The aim is to find the share of Ga replaced by Sn at which the volume per atom of GaAg3 (R-3m) reaches 16.409 Å³, to within 0.090 Å³. This is answered with PBEsol calculations in the unnamed plane-wave code. Only the settings 0, 33.3, 66.7 and 100 % are available for these runs.

Starting at 66.7 % yields 17.638 Å³. Too high so far. A second run, needed to establish the direction, is made at 0 % and returns 16.395 Å³. This is within tolerance of the target, so the search ends here.